Which of 13 crystals of the NiAs type had a Fermi velocity of 2.757 ×10⁵ m/s, within 0.100 ×10⁵ m/s? The Fermi velocity was calculated for one candidate at a time with PBEsol in FLEUR. The atomic positions and cells came from an earlier relaxation with PBE.

The mean atomic mass was already known for every candidate, as the table below lists.

```
candidate	mean atomic mass (u)
MnS	43
ErS	100
YTe	108
TiS	40
TaGe	127
MnP	43
MnSb	88
MnAs	65
GaSn	94
TiGe	60
MnBi	132
CoSn	89
MnSe	67
```

Among crystals of the NiAs type, a higher mean atomic mass had mostly gone together with a higher Fermi velocity in earlier results. The search made use of this. First came MnSe, and its Fermi velocity turned out to be 3.991 ×10⁵ m/s. That was too high, so the next candidate had a lower mean atomic mass: MnS, with 43 u. It gave 3.413 ×10⁵ m/s. Since the value was above the target, TiS was tried next, with a lower mean atomic mass of 40 u. The result was 2.703 ×10⁵ m/s. That was close enough to 2.757 ×10⁵ m/s, so this crystal was the one the search had been looking for. It took three runs.